The question is which pressure gives NaLiBrCl (R3m) a density of 2.81 g/cm³, with a tolerance of 0.01 g/cm³. Runs with MACE-MPA-0 in MACE settle it. Our calculations admit no settings other than 0, 0.5, 1 and 1.5 GPa.

We begin at 0 GPa and obtain 2.72 g/cm³. So far the value is too low. Given that pressure raises the density, the search turns to 1 GPa, where the calculation yields 2.83 g/cm³. With the target enclosed by the runs at 0 GPa and 1 GPa, we choose 0.5 GPa in between. It yields 2.78 g/cm³. No available setting meets the target of 2.81 g/cm³. It lies between the results for the neighbouring settings 0.5 GPa and 1 GPa, but both miss the tolerance. The search reports 1 GPa as the closest, with 2.83 g/cm³, and a linear interpolation places the target at about 0.80 GPa.